We look for an electron affinity of 5.0 eV, within 0.1 eV, among 16 films with (11-20) faces. Each candidate gets its own PBEsol calculation in Quantum ESPRESSO. The table lists the band gap of each candidate from earlier calculations.

| candidate | crystal structure | film | band gap (eV) |
|---|---|---|---|
| MgHgO2(11-20) | P3m1 | 10.1 Å | 0.505 |
| Si(11-20) | P6_3/mmc | 11.5 Å, H-capped | 1.062 |
| Al3In2SbAs4(11-20) | R3m | 4.2 Å | 1.615 |
| AlGa2AsP2(11-20) | P3m1 | 5.9 Å | 0.294 |
| Ga3As2N(11-20) | P3m1 | 7.5 Å | 0.809 |
| LiGaS2(11-20) | P3m1 | 3.8 Å | 3.147 |
| AlInCu2O4(11-20) | R-3m | 7.7 Å | 0.318 |
| AlGa4P5(11-20) | R3m | 7.7 Å | 1.142 |
| AlWN2(11-20) | P3m1 | 5.9 Å | 0.335 |
| MgSe(11-20) | wurtzite | 4.2 Å | 3.100 |
| Al2GaInN4(11-20) | P3m1 | 4.8 Å | 1.070 |
| LaSeF(11-20) | P6_3/mmc | 6.3 Å | 1.804 |
| NaLaO2(11-20) | R-3m | 7.3 Å | 2.441 |
| AlGaB2N4(11-20) | P3m1 | 7.2 Å | 2.192 |
| CaZrNi2Sb2(11-20) | R3m | 4.3 Å | 0.398 |
| Ga3AlN4(11-20) | P3m1 | 7.9 Å | 1.926 |

We rely on a trend seen in films with (11-20) faces. There, the electron affinity is mostly smaller when the band gap is larger. The trend applies only to films with (11-20) faces.

We start with MgSe(11-20), which gives 3.3 eV.

Below target. We move to a smaller band gap and calculate Al3In2SbAs4(11-20), at 1.615 eV. This gives 3.7 eV.

The value falls short. A smaller band gap should help, so CaZrNi2Sb2(11-20) (0.398 eV) is next. It gives 3.2 eV.

Contrary to the rule of thumb, CaZrNi2Sb2(11-20) moved the result away from the target. The band gap does not account for everything. More candidates follow. Since the result is too low, the next choice is AlInCu2O4(11-20), with a smaller band gap of 0.318 eV. The calculation gives 4.2 eV.

This is too low. The next candidate should have a smaller band gap. AlGa2AsP2(11-20), at 0.294 eV, gives 5.1 eV.

This is within the tolerance. The search is complete.